A search over pressure for a given lattice parameter c in Zr2Nb3C2N3 (R3m)

The aim here is a lattice parameter c of 39.6287 Å for Zr2Nb3C2N3 (R3m), accurate to 0.0300 Å, and the setting to vary is the pressure. All runs use CHGNet 0.3.0 in the chgnet package. The calculations are limited to a fixed set of settings, namely 0, 3, 6 and 12 GPa, and no values in between are available.

At 12 GPa, the starting point, the result is 39.0642 Å. The value so far is too low. Since pressure usually shortens the lattice parameters, the next setting should lie on the side this indicates, and so we take 3 GPa, which gives 39.4857 Å.

Treating the last two runs as lying on a straight line, the target falls at about −0.1 GPa. At 0 GPa, the nearest available setting, we find 39.6245 Å. With this the target of 39.6287 Å is reached within the tolerance, and the search ends after three runs.